Locating a crystal with a set work function among films that contain germanium

Objective: a work function of 3.81 eV ± 0.04 eV among 11 films that contain germanium. Method: PBEsol in the unnamed plane-wave code, one candidate per run.

For each candidate, the mean nearest-neighbour distance from earlier calculations is as follows.

```
candidate            crystal structure                     film  mean nearest-neighbour distance (Å)
PtGe(010)                         Pnma                    9.2 Å                                2.464
Al5Ru3Ge(10-10)                      –  15 Å, Ge at the surface                                2.515
ZrPtGe2(010)                    Pmn2_1                   12.4 Å                                2.590
ReGe2(100)                        C2/m                    8.0 Å                                2.519
Si3GeSn2C4(11-20)                  R3m                    5.1 Å                                1.966
GeSn(100)                         C2/m                    5.4 Å                                2.769
Sr5Zn2Al3Ge5(11-20)                  –  11 Å, Zn at the surface                                2.695
Zr2TaGe2(101)                   P4/mbm                    9.9 Å                                2.638
YRh2Ge2(100)                    I4/mmm                    4.1 Å                                2.471
NbW2SiGe5(010)                      Cm                    9.3 Å                                2.593
Pd4Si3Ge(001)                        –  12 Å, Ge at the surface                                2.421
```

Guiding rule, from earlier results for films that contain germanium: the mean nearest-neighbour distance and the work function mostly move in opposite directions, so a larger mean nearest-neighbour distance points to a smaller work function. Starting with Pd4Si3Ge(001), the calculated work function is 4.52 eV. Above target. The next candidate, Sr5Zn2Al3Ge5(11-20), has a larger mean nearest-neighbour distance of 2.695 Å and returns 3.31 eV. Linear estimate from the last two points: mean nearest-neighbour distance about 2.582 Å. The closest remaining candidate is ZrPtGe2(010), at 2.590 Å, which yields 3.80 eV. This is the crystal that was looked for, and the search ends.